This section searches 12 gallium-doped crystals for a change in volume per atom of 2.44 %, with a tolerance of 0.20 %. The change in volume per atom is calculated for each candidate in turn, with r2SCAN in VASP.

Earlier calculations give the distance to the site's neighbours of each candidate, as listed below.

\begin{tabular}{lrrr}
\hline
candidate & crystal structure & defect & mean distance to neighbours (Å) \\
\hline
Si3GeO8 & Immm & Ga-doped, cell of 36 atoms & 1.919 \\
PdPtGe & P-62m & Ga-doped, cell of 27 atoms & 2.639 \\
MgO & rock salt & Ga-doped, cell of 32 atoms & 2.185 \\
Co9S8 & Fm-3m & Ga-doped, cell of 34 atoms & 2.474 \\
Ba2HfTiO6 & Fm-3m & Ga-doped, cell of 40 atoms & 2.063 \\
SrAl2Si2 & P-3m1 & Ga-doped, cell of 30 atoms & 2.537 \\
GeO2 & P4\_2/mnm & Ga-doped, cell of 24 atoms & 1.951 \\
AlCdAsSe & R3m & Ga-doped, cell of 28 atoms & 2.481 \\
CoSi2 & fluorite & Ga-doped, cell of 24 atoms & 2.489 \\
Pb5Se4S & R-3m & Ga-doped, cell of 30 atoms & 2.905 \\
TiSiC2 & P3m1 & Ga-doped, cell of 36 atoms & 2.066 \\
TiSiO4 & F-43m & Ga-doped, cell of 24 atoms & 1.812 \\
\hline
\end{tabular}

For gallium-doped crystals, earlier results suggest that the change in volume per atom is mostly smaller where the distance to the site's neighbours is larger. The choice of candidates follows this trend.

The first candidate is Ga-doped MgO, with a change in volume per atom of 2.16 %. The value falls short of the target. Next is Ga-doped TiSiC2, which has a smaller distance to the site's neighbours (2.066 Å), and it gives 0.94 %. The result for Ga-doped TiSiC2 moved away from the target, against the rule of thumb, so the distance to the site's neighbours is not all that counts. The search continues. Since the value is too low, the search turns to a smaller distance to the site's neighbours, choosing Ga-doped TiSiO4 (1.812 Å). It gives 4.53 %. By a linear estimate from the last two results, the target lies near a distance to the site's neighbours of 1.960 Å. The closest remaining candidate is Ga-doped GeO2 (1.951 Å), which gives 1.33 %. On a straight line through the two latest results, the target corresponds to a distance to the site's neighbours near 1.903 Å. Next is Ga-doped Si3GeO8, the closest of those left at 1.919 Å. It gives 2.32 %. Since the value is within the tolerance, this crystal is the answer, and no further crystals need to be checked.